Calculations with PBEsol in VASP are used to find the biaxial strain in the (001) plane at which the in-plane stress of ZnGaInTe4 (I-4) is 2.0 GPa, within 0.2 GPa. Within the present scheme, calculations are possible exclusively at -3, -1.5, +1.5 and +3 %.

Starting at +1.5 %, the calculation returns 1.0 GPa. The current value is too low. It is known that more stretching needs more tensile stress. The search therefore moves to +3 %, which yields 1.9 GPa. This value meets the target of 2.0 GPa within the tolerance, and no further run is needed.